A target minimum direct gap of 4.888 eV for KCSN (Pbcm), within 0.009 eV, is approached by varying the thickness of a film with (010) faces, with each run computed using r2SCAN in VASP. Only the settings 6.6, 9.9, 13.1 and 16.4 Å were accessible to the calculations.

A value of 4.701 eV results from the initial calculation at 16.4 Å.

The value from the first run at an extreme setting was found to be too low, which left settings on one side only. 9.9 Å was taken next and gave 4.776 eV.

The previous step brought the value closer to the target without reaching it. Continuing to 6.6 Å gives 4.888 eV.

The tolerance is therefore satisfied, and the search was completed after three runs.